Target: a density of states near the Fermi level of 0.525 states/eV per atom within 0.020 states/eV per atom. Candidates: 10 films that contain nitrogen. Calculations: PBE, Quantum ESPRESSO 7.5, one at a time. Values of mean nearest-neighbour distance from earlier calculations are as follows.

```
candidate          crystal structure                     film  mean nearest-neighbour distance (Å)
Zr2HfN3(110)                  I4/mmm                    9.2 Å                                2.213
HfTiCN(110)                   P4/mmm                    9.0 Å                                2.147
Sr2N(11-20)                     R-3m                    9.6 Å                                2.434
TaNbCN(11-20)                    R3m                    7.9 Å                                2.097
TiVWN3(010)                     Amm2                    8.5 Å                                2.056
TiMoN2(11-20)                  P-6m2                    4.3 Å                                2.040
Ti3MoN2(010)                    Imm2                    6.3 Å                                2.015
Sc4In2AsN5(10-10)                  –  11 Å, As at the surface                                2.237
NbMnN(110)                    I4_1md                    6.0 Å                                1.932
ZrTi2N3(110)                  I4/mmm                    8.8 Å                                2.072
```

Trend for films that contain nitrogen from earlier results: larger mean nearest-neighbour distance, mostly lower density of states near the Fermi level. The candidates are chosen accordingly.

Starting with Sr2N(11-20), the density of states near the Fermi level comes out as 0.411 states/eV per atom. Too low. Next candidate, smaller in mean nearest-neighbour distance: Sc4In2AsN5(10-10) (2.237 Å), with 0.258 states/eV per atom. The result for Sc4In2AsN5(10-10) moved away from the target, against the rule of thumb. So mean nearest-neighbour distance is not all that counts. The search continues. Since the last result is too low, the next candidate has a smaller mean nearest-neighbour distance: ZrTi2N3(110), at 2.072 Å, giving 0.519 states/eV per atom. The result matches the target 0.525 states/eV per atom, so this is the crystal looked for. The search stops after three runs.